### The density of Ba2TiSnO6 (Fm-3m) as a function of biaxial strain in the (001) plane, and where it hits the target

The aim is to find the biaxial strain in the (001) plane at which Ba2TiSnO6 (Fm-3m) has a density of 6.260 g/cm³, to within 0.010 g/cm³. The runs use PBE in SIESTA 5.4.2. The settings available for the runs are -0.8, 0, +0.8 and +1.6 %, and no others.

Run one is at 0 %. It gives 6.397 g/cm³. Our value is too high, and stretching a crystal usually lowers its density. The search therefore moves to +1.6 %, where we get 6.259 g/cm³. The result matches the target within the tolerance, so we stop here. The runs, interpolated, would give exactly 6.260 g/cm³ at about +1.588 %.